## The biaxial strain in the (001) plane that gives Ga3AlAs4 (Cm) a chosen minimum direct gap

The search varies the biaxial strain in the (001) plane until the minimum direct gap of Ga3AlAs4 (Cm) matches 0.646 eV within 0.004 eV, using PBEsol in CP2K 2026.2. Runs are possible at -1, -0.5, 0, +0.5 and +1 % only.

The initial setting is 0 %, and the result is 0.630 eV.

Too low so far. Since one run cannot show the direction, the search tries −0.5 % next, which gives 0.644 eV. With this result inside the tolerance, the search concludes after two runs.